Among 11 crystals of space group C2/m, I looked for one with a band gap of 3.624 eV within 0.100 eV, calculating the band gap with LDA in SIESTA 5.4.2 for one candidate at a time.

The candidates and their known mean atomic masses are shown in the table below.

```
candidate  mean atomic mass (u)
NbGaO4                    37.77
Hf4ZnSn                  149.68
PdSb2S6                   60.26
HfW3Mo2N6                 83.83
PtSnS4                    73.67
MgCd6O7                   57.91
AgBiO2                    87.21
V2ZnO6                    29.25
Ir5Ru                    177.03
InB3N4                    25.41
Mg2SiGeO6                 24.53
```

For crystals of space group C2/m, previous results indicate that the band gap is mostly smaller when the mean atomic mass is higher. This guided my selection.

I started the search with HfW3Mo2N6, whose band gap came out as 0.000 eV. That is too low. Moving to a lower mean atomic mass, I calculated InB3N4, whose mean atomic mass is 25.41 u, and found 0.224 eV. This is too low, so I turned to a crystal with a lower mean atomic mass: Mg2SiGeO6, whose mean atomic mass is 24.53 u. It gave 3.615 eV. The crystal thus meets the criterion, and the search was complete after three runs.